We sought the strain along [001] under uniaxial stress at which the mean nearest-neighbour distance of BaSrTi2O6 (P4/mmm) reaches 2.141 Å, within 0.001 Å, using rigid-ion Morse calculations in LAMMPS. The calculations are limited to -0.8, 0, +0.8 and +1.6 %.

At 0 %, the first calculation gave 2.134 Å. So far the result is too low. It is known that stretching a crystal usually moves its atoms apart. The search therefore moves to +1.6 %. There the value is 2.141 Å. This meets the tolerance. In total, the search required two runs.